Calculations with PBE in the unnamed code were used to find the pressure at which the lattice parameter a of Mn4FeCo4Ni4Cu3 (I4mm) came to 5.742 Å, to within 0.004 Å. Runs were available for 0, 2.5, 5 and 10 GPa, and only for these.

Starting at 0 GPa, the calculation returned 5.766 Å.

2.5 GPa was run next and gave 5.741 Å. It lay on the side indicated by physics, since pressure usually shortens the lattice parameters and the value so far had been too high.

This lay close enough to 5.742 Å, and the search was ended after two runs.